To find which of 11 crystals of space group I-4m2 reaches a minimum direct gap of 0.40 eV within 0.10 eV, the candidates are calculated in turn with optB88-vdW in SIESTA 5.4.2. For all candidates, the mean atomic mass is available before the search begins. The values are as follows.

| candidate | mean atomic mass (u) |
|---|---|
| ZrHfO4 | 56 |
| ScGa2N3 | 38 |
| Cd3Se2S | 88 |
| Zn2HgSe2S | 87 |
| LaTaO4 | 64 |
| Cd5TeSe2S2 | 91 |
| Zn5SeS4 | 53 |
| Mg5TeSe2S2 | 47 |
| Mg3Se2S | 44 |
| Zn5TeSe2S2 | 68 |
| Ga2InN3 | 49 |

Earlier results for crystals of space group I-4m2 show that those with a higher mean atomic mass mostly have a smaller minimum direct gap. The next candidate is chosen with this in mind.

The search begins with Mg5TeSe2S2, which gives 2.18 eV. Since the value is too high, a candidate with a higher mean atomic mass is chosen next. This is Zn5TeSe2S2, whose mean atomic mass is 68 u, and its result is 0.98 eV. To bring the value down, the next candidate should have a higher mean atomic mass. The choice is Zn2HgSe2S, at 87 u, which gives 0.46 eV. This crystal is the one that was looked for, so the search ends here.